Which of 12 crystals that contain indium has a minimum direct gap of 1.43 eV, within 0.07 eV? The minimum direct gap is calculated for one candidate at a time with rSCAN in GPAW 26.7.0. The geometries come from an earlier relaxation with r2SCAN. The mean atomic mass of each candidate is already known and is listed below:

```
candidate,mean atomic mass (u)
Sc3InB2N6 (C2),30
Al2InAsP2 (P3m1),51
AlGa4InP6 (P3m1),51
AlInO3 (R3c),38
AlInSbP (P3m1),74
In3AsP2 (Cm),80
YIn5N6 (P-3m1),62
GaIn2P3 (Imm2),65
InN (rock salt),64
ScInN2 (P4/nmm),47
GaIn5As3P3 (P3m1),80
Sc3Ga2InN6 (C2),39
```

Among crystals that contain indium, a higher mean atomic mass has mostly gone with a smaller minimum direct gap in earlier results, and the search uses this as a guide.

First, AlInSbP is calculated. Its minimum direct gap is 0.40 eV. Since the value is too low, the search turns to a lower mean atomic mass, choosing AlGa4InP6 (51 u). It gives 1.40 eV. That matches the target of 1.43 eV, and the search stops with this crystal.